Target density for Ti2Pb4Sb2O13 (Imm2): a search over biaxial strain in the (100) plane

I search for the biaxial strain in the (100) plane that brings the density of Ti2Pb4Sb2O13 (Imm2) to 7.615 g/cm³ ± 0.020 g/cm³, calculating with PET-OMat-S in UPET 0.3.1. Runs are available at -1.5, -0.75, 0, +0.75 and +1.5 % and at no other settings.

The first run, at 0 %, gives 7.769 g/cm³.

Result so far: too high. It is known that stretching a crystal usually lowers its density, which points to +1.5 %. That run gives 7.612 g/cm³. It matches the target of 7.615 g/cm³ within the tolerance. Search complete.